I now ask what share of Ga replaced by Ge brings the lattice parameter b of Al2Ga4P5N (C2) to 15.7574 Å, allowing a tolerance of 0.0020 Å. To find out, I carried out a series of MACE-MPA-0 calculations in MACE 0.3.16. The available data are limited to the settings 0, 8.33, 12.5 and 25 %.

At 0 %, the starting point, the result is 15.7986 Å. I began at one end of the range of settings, and the result there was too high. All remaining candidates lie on the opposite side, so the second run uses 8.33 %. It gives 15.7848 Å.

A linear estimate from the last two results places the target near 24.9 %. I therefore ran at 25 %, the closest setting available, which gives 15.7583 Å. This meets the target of 15.7574 Å within the tolerance, which concludes the search.